The task is to find, among 9 crystals that contain gallium, one whose minimum direct gap is 1.531 eV within 0.080 eV. Candidates are calculated one by one with revTPSS, using VASP 6.6.1.

The table below lists the mean atomic mass of each candidate, which is already known.

```
candidate         mean atomic mass (u)
Ga3In3WO12 (R3)                   48.9
Ga3AlAs4 (P-43m)                  67.0
GaAlN2 (P-4m2)                    31.2
GaSb (wurtzite)                   95.7
Ga2CS (P3m1)                      45.9
Ga2CuPS2 (I-4m2)                  49.7
AlGaIn2P4 (I-4)                   56.3
ScGaIn2O6 (R3)                    44.0
ScGaIn2N4 (Cm)                    50.0
```

Within crystals that contain gallium, earlier results show the minimum direct gap mostly falling as the mean atomic mass rises, so that a higher mean atomic mass points to a smaller minimum direct gap. This guides the selection.

We begin with GaSb, which gives 0.151 eV. Being too low, the value points to a lower mean atomic mass. Accordingly, Ga3AlAs4 (67.0 u) is calculated next, giving 0.980 eV. According to a straight line through the two most recent results, the target corresponds to a mean atomic mass of about 47.9 u. Of the crystals not yet calculated, Ga3In3WO12, with 48.9 u, lies nearest, and it gives 2.289 eV. The linear estimate from the last two results is a mean atomic mass of about 59.4 u. Closest to this among those left is AlGaIn2P4 at 56.3 u, giving 1.569 eV. This crystal is the one sought, and the search ends after four runs.